Selecting from crystals that contain platinum by formation energy

Sought here is a crystal among 11 crystals that contain platinum with a formation energy of -0.14 eV/atom, within 0.03 eV/atom. Values come from LDA in VASP 6.6.1, one candidate at a time.

Known values of mean atomic mass for the candidates are as follows.

| candidate | mean atomic mass (u) |
|---|---|
| FePd3Pt4 (P-4m2) | 144.43 |
| PdPtRuSi3 (P4mm) | 81.14 |
| Al2Pt (I4/mcm) | 83.01 |
| Fe2Pd9Pt (P4/mmm) | 105.38 |
| Mg2PtSi (P6_3/mmc) | 67.94 |
| Ni2PtIrSi2 (P3m1) | 93.48 |
| NiPt2Si6 (P-3m1) | 68.60 |
| NiPtSiGe (P2_1) | 88.62 |
| NiPdPt2Ge4 (P2_1) | 105.72 |
| Ag2PtIr3 (P4mm) | 164.58 |
| MnPt2Se3 (P-3m1) | 113.67 |

For crystals that contain platinum, a higher mean atomic mass has mostly gone with a higher formation energy in earlier results. The choice is guided by that.

For FePd3Pt4, the first candidate, the formation energy is -0.07 eV/atom.

Too high. Turning to a lower mean atomic mass, the next candidate is MnPt2Se3 (113.67 u), which gives -0.15 eV/atom.

The search ends here, after two runs: this crystal meets the target, -0.14 eV/atom.